We have 8 crystals of space group P4/mmm that contain platinum. We want one whose net spin moment per atom is 1.62 μB, give or take 0.03 μB. Candidates are calculated one by one with AM05 in SIESTA. The structures were relaxed beforehand with PBEsol.

We start from known values. Earlier calculations give the density of states near the Fermi level listed here for each candidate.

```json
[
  {"candidate": "Fe5Ni2Pt3", "DOS within 0.2 eV of the Fermi level (states/eV per atom)": 0.74},
  {"candidate": "Co2Ni5Pt", "DOS within 0.2 eV of the Fermi level (states/eV per atom)": 1.46},
  {"candidate": "Fe3Co4Pt", "DOS within 0.2 eV of the Fermi level (states/eV per atom)": 0.76},
  {"candidate": "Co5Ni2Pt3", "DOS within 0.2 eV of the Fermi level (states/eV per atom)": 1.32},
  {"candidate": "Fe2Ni5Pt", "DOS within 0.2 eV of the Fermi level (states/eV per atom)": 0.78},
  {"candidate": "FePt", "DOS within 0.2 eV of the Fermi level (states/eV per atom)": 0.64},
  {"candidate": "Mn5Ni2Pt3", "DOS within 0.2 eV of the Fermi level (states/eV per atom)": 0.65},
  {"candidate": "Mn2Ni5Pt", "DOS within 0.2 eV of the Fermi level (states/eV per atom)": 1.18}
]
```

For crystals of space group P4/mmm that contain platinum, earlier results link density of states near the Fermi level and net spin moment per atom. Where the density of states near the Fermi level is higher, the net spin moment per atom is mostly smaller. That steers the search.

Start with Fe2Ni5Pt. The calculated net spin moment per atom is 1.18 μB.

The value falls short. We choose FePt next, since its density of states near the Fermi level, 0.64 states/eV per atom, is lower. It gives 1.61 μB.

This crystal meets the target of 1.62 μB. The search is complete.